The aim is to find, among 13 crystals that contain beryllium, a crystal whose Young's modulus is 93 GPa to within 10 GPa. Candidates were calculated one after another using SevenNet-0+D3(BJ) in SevenNet 0.13.0. For each candidate, the volume per atom has already been calculated. These values are collected below.

```
candidate	volume per atom (Å³)
Be2SiSnN4 (Ama2)	9.6
BeBr2 (Ibam)	26.3
ZnBe2Cd3S6 (P1)	19.9
ZnBeCdTe3 (P3m1)	27.9
BeCl2 (Ibam)	22.0
Be2SiSnN4 (Aem2)	9.5
ZnBe2Cd3O6 (P1)	12.0
ZnBe5O6 (Cm)	7.6
Be2HgSeS2 (Imm2)	17.9
Zn2BeCdTe2Se2 (Cmm2)	25.0
BeO (zinc blende)	6.8
Be4CdSe5 (I-4m2)	18.8
BeBrCl (Ima2)	24.8
```

Within crystals that contain beryllium, the volume per atom and the Young's modulus have mostly moved in opposite directions in earlier results, those with a larger volume per atom having a lower Young's modulus. The next candidate is chosen accordingly. The search begins with BeBr2, which gives 25 GPa. As the result falls short of the target, the search moves to a smaller volume per atom. The next candidate, BeCl2 (22.0 Å³), yields 16 GPa. Contrary to the rule of thumb, the result for BeCl2 moved away from the target, so the volume per atom is evidently not the only factor. The search continues. To raise the result, a candidate with a smaller volume per atom is needed. Be2HgSeS2, at 17.9 Å³, gives 77 GPa. The next candidate is ZnBe2Cd3O6, selected for its smaller volume per atom of 12.0 Å³, since the previous value was too low. Its result is 97 GPa. The result falls within the tolerance, so this crystal is the one that was looked for, and the search ends after four runs.